Using PBE+D3(BJ) in GPAW 26.7.0, I search for the biaxial strain in the (0001) plane that gives TiS2 (CdI2 type) a volume per atom of 17.9 Å³, with a tolerance of 0.1 Å³. The available settings are -2.4, -1.2, 0, +1.2 and +2.4 %. I cannot run the calculation at any other value.

The run at -2.4 % comes first and gives 17.2 Å³. The value so far is too low. Since stretching a crystal usually gives it more volume, I moved to -1.2 %, which gave 17.6 Å³.

The straight line through the last two results crosses the target at about -0.3 %. At the nearest setting, 0 %, I get 17.9 Å³. That is within the tolerance, so the search stops here.